## Finding the biaxial strain in the (001) plane at which LaScO3 (Pnma) reaches a target in-plane stress

At what biaxial strain in the (001) plane is the in-plane stress of LaScO3 (Pnma) 2.665 GPa, to within 0.500 GPa? We find out with PBEsol calculations in VASP 6.6.1. Runs are possible only at -2, -1, +1 and +2 %.

A run at -2 % opens the search with -5.640 GPa.
The value so far is too low. Since more stretching needs more tensile stress, the next run uses -1 %. It gives -2.730 GPa.
The last two runs, joined by a straight line, point to about +0.9 %. The next run, at +1 %, the nearest available setting, gives 2.559 GPa.
The result is close enough to the target of 2.665 GPa. The search stops here.